Finding the thickness of a film with (11-20) faces that gives Al2TeC (R3m) the wanted surface energy

So here's the problem: for Al2TeC (R3m), what thickness of a film with (11-20) faces gives a surface energy of 0.789 J/m², to within 0.030 J/m²? We'll work it out with PBEsol calculations in CP2K. We can only run the calculation at a fixed set of settings, namely 5.4, 9.1, 12.7 and 16.3 Å.

Our first setting is 12.7 Å, and it gives 0.381 J/m². The result is too low. To find out which direction helps, we make a second run at 16.3 Å, which comes out at 0.219 J/m². Since the step went the wrong way, the next run goes to the other side, at 5.4 Å, and gives 0.795 J/m². This is close enough to the target of 0.789 J/m², and we can stop.

The table below gathers the runs we just walked through, listed in the order they were done.

```
thickness (Å)  surface energy (J/m²)
12.7                           0.381
16.3                           0.219
5.4                            0.795
```